**Target minimum direct gap in crystals of space group I4/mmm**

Target: a minimum direct gap of 3.464 eV, within 0.200 eV. Candidates: 14 crystals of space group I4/mmm. Method: PBE0@PBE in GPAW, one candidate at a time. The crystal structures were relaxed with r2SCAN before these calculations. Each candidate's mean atomic mass is already known. It is listed below.

```
candidate	mean atomic mass (u)
CsAuBr3	113.9
Ca4CBr4	54.7
CaSe2	66.0
RbAgO	69.8
CaS2	34.7
Na3BrCl2	36.6
CsAuCl3	87.2
Nb2O5	38.0
SrC2	37.2
Ba4Sb2O	115.5
BaSr2Hf4PbO12	71.3
CsAuI3	142.1
BaLi2Ta2O7	52.1
CaO2	24.0
```

The choice follows a trend seen in earlier results for crystals of space group I4/mmm. When the mean atomic mass is higher, the minimum direct gap is mostly smaller.

Candidate 1 is Ca4CBr4, with a result of 1.669 eV. The result is below the target. Next is CaO2, whose mean atomic mass is lower, at 24.0 u. It gives 6.101 eV. A straight line through the last two results puts the target at a mean atomic mass of about 42.3 u. Among those left, Nb2O5 comes nearest (38.0 u). It gives 3.580 eV. This is the one that was looked for. The search stops after three runs.